The question is which of 9 crystals of space group P1 has a density of 3.985 g/cm³, within 0.100 g/cm³. The density is calculated for one candidate at a time with PBE in Quantum ESPRESSO.

Each candidate comes with a known mean atomic mass, listed here.

```
candidate	mean atomic mass (u)
MgSiGeSnN4	37.47
Na4MgZnSi2O8	22.86
CsCrAsPTe7	107.64
ZrTi3O8	30.23
Cd5Hg3Te6SeS	127.53
TiGe3As4O2	59.74
LiAuS2	67.01
ZrHfTi2O8	41.12
SiO2	20.03
```

In earlier results for crystals of space group P1, those with a higher mean atomic mass have mostly had a higher density as well, and this guides the choice here. For the first candidate, ZrHfTi2O8, the calculated density is 6.128 g/cm³. That is too high, so the next candidate should have a mean atomic mass that is lower: SiO2, with 20.03 u. It gives 1.903 g/cm³. From a straight line through the last two points, the target should lie at a mean atomic mass of around 30.42 u. ZrTi3O8, at 30.23 u, is the closest of those left and gives 4.037 g/cm³. Since this meets the target value 3.985 g/cm³, the search is finished.